# Which biaxial strain in the (001) plane gives the target minimum direct gap for ZrHfO4 (P-4m2)

I searched for the biaxial strain in the (001) plane that gave ZrHfO4 (P-4m2) a minimum direct gap of 4.1 eV within 0.1 eV, calculating each setting with AM05 in Quantum ESPRESSO 7.5. The structures were not relaxed in these runs, as that had already been done with PBEsol. Only the settings -1.2, 0, +1.2 and +2.4 % were available for runs, so I could not check anything in between.

Starting at 0 %, I got 4.3 eV. Too high, and one point was not enough to know the direction. A second run at +1.2 % gave 4.1 eV. That was within the tolerance of the target, so the search stopped there.